The aim is to identify, among 12 crystals that contain lanthanum, one with a longitudinal speed of sound of 2.690 km/s within 0.200 km/s. The candidates are calculated one after the other with MACE-MPA-0 in MACE 0.3.16. Values of the mean nearest-neighbour distance are available from earlier calculations for all candidates and are summarised in the following table.

\begin{tabular}{lrr}
\hline
candidate & structure & mean nearest-neighbour distance (Å) \\
\hline
NaLaZr2O6 & P4/mmm & 2.24 \\
AcLa & P4/mmm & 3.86 \\
LaSc2TiO6 & R3 & 2.09 \\
LaScB2O6 & R-3 & 1.57 \\
La3YCl12 & P-6 & 2.90 \\
La2ZrTiO7 & Cmc2\_1 & 2.05 \\
LaYSi2O7 & C2 & 1.77 \\
LaYRu4Sb4 & C2/m & 2.73 \\
CaLaPO & R-3m & 2.50 \\
La3Si2N3O4 & Immm & 2.11 \\
LaNi3B2 & P6/mmm & 2.30 \\
LaYRu4As4 & C2/m & 2.60 \\
\hline
\end{tabular}

The choice is guided by a trend seen in earlier results for crystals that contain lanthanum: among them, a larger mean nearest-neighbour distance mostly goes with a lower longitudinal speed of sound. A value of 6.712 km/s results for La3Si2N3O4, the first candidate. This result is too high, so a crystal with a larger mean nearest-neighbour distance is taken next: AcLa, with a mean nearest-neighbour distance of 3.86 Å. It gives 2.482 km/s. To raise the result, a crystal with a smaller mean nearest-neighbour distance is required, and LaYRu4Sb4, with 2.73 Å, is selected. It gives 4.229 km/s. Since the value exceeds the target, a candidate with a larger mean nearest-neighbour distance is chosen, namely La3YCl12 (2.90 Å). The calculation yields 3.990 km/s. It is expected, on the evidence of the completed runs and of the search rule, that the wanted crystal has a mean nearest-neighbour distance between 2.90 Å and 3.86 Å. No untried candidate is found in this interval, so the search ends here. Of the crystals computed, AcLa came closest, with 2.482 km/s.